## Screening films with (11-20) faces that contain arsenic for a specified electron affinity

For 12 films with (11-20) faces that contain arsenic, the aim was to find one with an electron affinity of 4.40 eV, within 0.03 eV. The electron affinity was obtained one candidate at a time, with LDA in the unnamed plane-wave code. Earlier calculations have already provided the mean nearest-neighbour distance of every candidate. These values are listed here:

```
candidate,crystal structure,film,mean nearest-neighbour distance (Å)
Ga2SbAs(11-20),–,"8 Å, As at the surface",2.460
Hg2AsI(11-20),R3m,4.4 Å,2.570
Zn2AsBr(11-20),R3m,10.1 Å,2.367
Ga3AsP2(11-20),P3m1,7.7 Å,2.328
AlGaBiAs(11-20),R3m,10.5 Å,2.503
In3AsP2(11-20),P3m1,6.2 Å,2.525
Ga2AsP(11-20),R3m,7.8 Å,2.337
GaInSbAs(11-20),R3m,4.3 Å,2.495
Ga5AsP2N2(11-20),R3m,7.2 Å,2.067
NaYAsBr(11-20),R3m,12.4 Å,2.763
In4As3N(11-20),R3m,4.1 Å,2.370
Ga2BiAs(11-20),R3m,10.5 Å,2.494
```

For films with (11-20) faces that contain arsenic, a larger mean nearest-neighbour distance has been found in earlier results to go mostly with a smaller electron affinity. The choice was guided by this. The first candidate taken was Ga5AsP2N2(11-20), and its electron affinity came out as 4.44 eV. To bring the result down, Ga3AsP2(11-20) was taken next, as its mean nearest-neighbour distance of 2.328 Å is larger. It gave 4.39 eV. The target is met by Ga3AsP2(11-20), which gave 4.39 eV. The search took two runs.